Here we look for a crystal among 11 crystals that contain aluminium with a minimum direct gap of 2.003 eV, within 0.200 eV, calculating the minimum direct gap with G0W0@PBEsol in VASP 6.6.1 candidate by candidate. Each crystal structure had first been relaxed with LDA, and these calculations build on that. Each candidate's mean atomic mass is already available, as listed here.

```
candidate  structure  mean atomic mass (u)
AlGa2N3         P3m1                  34.7
LaAlO3          R-3c                  42.8
InAlN2          R-3m                  42.5
Ga3AlN4         P3m1                  36.5
AlBN2          P-4m2                  16.5
AlCuO2      P6_3/mmc                  30.6
Ca2TaAlO6       I4/m                  38.4
Al3SbAsP        Imm2                  51.4
AlBAs2           R3m                  46.9
AlAs        wurtzite                  51.0
Al5InN6        P-3m1                  27.8
```

Among crystals that contain aluminium, a higher mean atomic mass has mostly gone with a smaller minimum direct gap in earlier results. That is a useful guide for picking the next candidate.

1. The first candidate is LaAlO3, and its minimum direct gap comes out as 5.770 eV.
2. Too high. Moving to a higher mean atomic mass, the next choice is AlAs (51.0 u), which yields 2.601 eV.
3. That is above the target. Next comes Al3SbAsP, with a higher mean atomic mass of 51.4 u, and it gives 1.884 eV.

The result falls within the tolerance, so this crystal is the answer and no more candidates need checking.